Maximum atomic spin moment of CoRh (R-3m) as a function of thickness of a film with (11-20) faces

Task: find the thickness of a film with (11-20) faces that brings the maximum atomic spin moment of CoRh (R-3m) to 1.984 μB (tolerance 0.001 μB). Method: PBEsol, program: VASP. Runs can be carried out at 3.9, 5.2, 6.5 and 7.8 Å and at no other setting.

The first run, at 7.8 Å, gives 1.899 μB.

The first run used a setting at one end of the range, and its value was too low. Only settings on one side remain, so the next run uses 5.2 Å. It gives 1.981 μB.

Not yet far enough. Continuing to 3.9 Å yields 1.983 μB.

The result lies within the tolerance, and the search stops here, after three runs.

The runs described above are listed below in the order in which they were made.

| thickness (Å) | max. spin moment of an atom (μB) |
|---|---|
| 7.8 | 1.899 |
| 5.2 | 1.981 |
| 3.9 | 1.983 |